Which pressure gives Ga2InP3 (R3) a lattice parameter c of 19.54 Å, within 0.02 Å? Runs with PBE in VASP are used to find it. Runs are available only at 0, 1.5, 3 and 4.5 GPa.

The search starts at 1.5 GPa. The result is 19.59 Å. The last result was too high. The next setting was chosen on the side indicated by a known effect. That effect is that pressure usually shortens the lattice parameters. With 3 GPa, the value is 19.47 Å. No available setting reaches 19.54 Å within the tolerance. The bracketing neighbours are 1.5 GPa and 3 GPa. The closest result is 19.59 Å, from 1.5 GPa. A straight line through both results crosses the target at roughly 2.1 GPa.